The question is at which pressure the mean nearest-neighbour distance of TiSi2O6 (C222) reaches 1.624 Å, within 0.002 Å. Calculations with rigid-ion Morse in LAMMPS 22 Jul 2025 answer it. The available settings are limited to 0, 3, 6 and 12 GPa.

The first run is at 6 GPa. It gives 1.603 Å. The last value was too low. It is known that pressure usually brings the atoms closer together. We therefore try 3 GPa. With this setting the result is 1.612 Å. Drawing a straight line through the last two results gives about −1.0 GPa for the target. The nearest setting available is 0 GPa. It yields 1.623 Å. The result falls inside the tolerance. The search is complete.